Searching crystals that contain germanium for a target formation energy

Which of 17 crystals that contain germanium has a formation energy of -2.243 eV/atom, within 0.090 eV/atom? You calculate the formation energy for one candidate at a time with PBE+U in VASP. The mean atomic mass is known for all candidates and appears in the following table.

```
candidate             mean atomic mass (u)
GdNi9Ge4 (I4/mcm)                       70
Ba3Ni2Ge4O14 (C2)                       45
EuFe2Co2Ge2 (Pnnm)                      75
MnCoGeO4 (C2/m)                         36
RbMnGeO4 (Pna2_1)                       40
ScVGe2O7 (Cmme)                         32
EuMn6Ge2Sn4 (P6/mmm)                    85
Ni5Ag2Ge4O14 (P-1)                      41
YFeGeO5 (P1)                            37
MnCu2GeO4 (Pc)                          40
K2Fe2Ge2O7 (Cm)                         34
Eu3Rh9Ge2Pb3 (P-62m)                   126
EuCoGe2 (Immm)                          89
GdRh2IrGe2 (Imma)                      117
Eu2Zn15Ge2 (R-3m)                       75
GdPt2Ge (Pnma)                         155
Sr2CoGe2O7 (P-42_1m)                    41
```

Past results for crystals that contain germanium guide the search. In these crystals a higher mean atomic mass mostly means a higher formation energy.

GdNi9Ge4 comes first, with a formation energy of -0.387 eV/atom. The value is too high. Next is ScVGe2O7, whose mean atomic mass of 32 u is lower, and the result is -2.577 eV/atom. A straight line through the last two results puts the target at a mean atomic mass of about 38 u. Of the candidates left, YFeGeO5 comes nearest with 37 u, and it gives -2.490 eV/atom. The result lies below the target. You move to a higher mean atomic mass and pick Ba3Ni2Ge4O14 (45 u), which yields -2.267 eV/atom. The value is close enough to -2.243 eV/atom, so this crystal is the answer.